The effective electron mass of crystals of two elements and the search for a match

The search covers 12 crystals of two elements. The goal is an effective electron mass of 0.32 mₑ, within 0.01 mₑ. One by one, candidates get a GLLB-SC calculation in GPAW. A separate method, PBE, was used earlier to relax the crystal structures. Earlier calculations give the band gap of each candidate. The table lists them.

```
candidate    structure  band gap (eV)
ZnTe            P6_3mc            1.8
AlN           wurtzite            6.2
Si13Ge3             Cm            1.0
HfO2              Pnma            8.3
GaN           wurtzite            2.9
Al2O3             R-3c            9.2
NaS              P-62m            2.2
ZnS           wurtzite            3.6
MgTe       zinc blende            4.4
ZnO           wurtzite            2.2
ZnSe          wurtzite            2.2
PbSe         rock salt            1.1
```

Among crystals of two elements, a larger band gap mostly goes with a larger effective electron mass, according to earlier results. The search uses this to pick the next candidate. For ZnO, the first candidate, the effective electron mass is 0.23 mₑ. Too low. ZnS has a larger band gap, namely 3.6 eV, so it comes next. It gives 0.20 mₑ. This goes the wrong way. ZnS did not follow the trend, which shows that the band gap alone does not decide. We continue. To bring the value up, we need a larger band gap. AlN has 6.2 eV and gives 0.32 mₑ. This crystal is the one that was sought, and the search stops.